The task is to find the share of Br replaced by Cl at which the lattice parameter a of AgBr (rock salt) reaches 5.86 Å, within 0.01 Å, using SevenNet-0 calculations in SevenNet 0.13.0. Runs are possible at 0, 25, 50, 75 and 100 % only, so the answer has to be one of these settings.

A first run is made at 25 % and gives 5.81 Å.

Since the value is below the target and a single run gives no direction, a second run follows at 0 %, giving 5.85 Å.

This is within the tolerance, and the search ends after two runs.